A target volume per atom of 21.4 Å³, with a tolerance of 0.1 Å³, is set for Al2AsP (R3m). The required biaxial strain in the (0001) plane is located by calculations with r2SCAN in GPAW. The available settings are limited to -1, -0.5, 0, +0.5 and +1 %.

At +1 %, a value of 22.1 Å³ is obtained in the first run. Because stretching a crystal usually gives it more volume, and the value so far is too high, the search was moved to +0.5 %. A value of 21.9 Å³ was found. Since the target was approached but not reached, the next run is made further on, at 0 %, giving 21.7 Å³. The change was in the right direction but too small. A further step to -0.5 % is made and gives 21.6 Å³. A straight-line estimate through the last two points gives about -1.50 %. The nearest available setting is -1 %, and it yields 21.4 Å³. This lies within the tolerance of the target, and the search is stopped here.